How we picked a crystal by its band gap from crystals with the zinc-blende structure

Among 10 crystals with the zinc-blende structure, we looked for a crystal whose band gap came to 0.416 eV, to within 0.050 eV, running AM05 in VASP for one candidate at a time. The table below gave the formation energy for every candidate, taken from earlier calculations.

| candidate | formation energy (eV/atom) |
|---|---|
| SiC | -0.261 |
| PtSi | -0.346 |
| HfC | -0.249 |
| ZrC | -0.185 |
| ZnTe | -0.414 |
| RhGe | 0.077 |
| CrSi | 1.195 |
| HgTe | -0.185 |
| GeSn | 0.025 |
| MgS | -1.325 |

The choice was guided by earlier results for crystals with the zinc-blende structure, where those with a higher formation energy mostly had a smaller band gap. The first candidate was CrSi, and its band gap came out as 0.000 eV. To bring the value up, the next pick had a lower formation energy. It was RhGe, whose formation energy was 0.077 eV/atom, and the result was 0.000 eV. That was too low, so the next crystal had a lower formation energy. It was ZrC, with -0.185 eV/atom, and it gave 0.421 eV. So this was the crystal we had been looking for.